## Which of the films that contain silicon has the wanted ionisation energy

Here is how I searched 13 films that contain silicon for an ionisation energy of 7.318 eV, within 0.100 eV. The runs used PBEsol in SIESTA, one candidate at a time. The structures were relaxed first, with PBE. These calculations used them as they were. Below is what earlier calculations give for the band gap of each candidate.

```
candidate	crystal structure	film	band gap (eV)
TiSi2O6(001)	C2/c	5.0 Å	0.5
HfSiO4(010)	Cmmm	6.6 Å	2.0
Si2GeN4(010)	P2_1/m	7.5 Å	0.9
Si2Ge2SnC(100)	Imm2	3.8 Å	0.8
Si2N2O(010)	Cmc2_1	5.5 Å	2.6
SiSnC2(11-20)	P3m1	8.4 Å	0.3
Si2C(100)	Imm2	6.5 Å	0.3
SiGeO4(010)	P2_1/c	6.6 Å	2.7
Si6GeC(010)	Cm	3.7 Å	0.7
MgSiO3(11-20)	R3c	9.8 Å	3.3
Ge2SiN4(010)	P2_1/m	6.1 Å	1.3
ZnSiN2(11-20)	P3m1	4.6 Å	1.2
Sc2Si2O7(110)	C2/m	5.1 Å	3.5
```

Earlier results help here. For films that contain silicon, those with a larger band gap mostly show a higher ionisation energy. So the band gap guides the search.

First up was Ge2SiN4(010). The result was 6.078 eV. That falls short. A crystal with a larger band gap should help, so I ran SiGeO4(010), whose band gap is 2.7 eV. It gave 8.403 eV. A linear estimate from the last two results points to a band gap near 2.0 eV. The closest remaining candidate is HfSiO4(010) (2.0 eV). The result was 7.298 eV. This one fits, so I stopped here.